### Finding a crystal with a chosen mean nearest-neighbour distance among crystals of space group P4mm that contain ruthenium

We want a crystal with a mean nearest-neighbour distance of 2.5806 Å, give or take 0.0200 Å, from a set of 16 crystals of space group P4mm that contain ruthenium. Each candidate gets its own SevenNet-0 calculation in SevenNet 0.13.0.

Already known for all candidates is the mean atomic mass, listed below.

```
candidate    mean atomic mass (u)
Al5Ni3CuRu                     48
Al3CoPtRu                      73
SrRu2PbO6                      59
RuWMoO9                        44
AlGaCoRu                       64
Co2Cu4PtRu                     84
BaZrRuPbO6                     63
Al3CoNiRu                      50
CoRuSiGe                       65
Ti2Al3IrRu4                    77
NiRuSiGe                       65
SrCaRuSnO6                     44
CoNiPtRu                      103
CoCuPtRu                      105
NiAgRu2                        92
Al2CoPtRu2                     85
```

Earlier results for crystals of space group P4mm that contain ruthenium show that those with a higher mean atomic mass mostly have a larger mean nearest-neighbour distance. We use this to choose the next candidate. For AlGaCoRu, the first candidate, the calculation gives 2.5103 Å. That is below the target. A crystal with a higher mean atomic mass should help, so Al3CoPtRu (73 u) is next, giving 2.5458 Å. Drawing a straight line through the last two results, the target should lie near a mean atomic mass of 82 u. The closest remaining candidate is Co2Cu4PtRu (84 u), which gave 2.5243 Å. This time the mean atomic mass misled, and the result for Co2Cu4PtRu moved away from the target. The search goes on. Since the result is too low, we turn to NiAgRu2, which has a higher mean atomic mass (92 u). It gives 2.5866 Å. This is the crystal we were looking for, so the search stops here.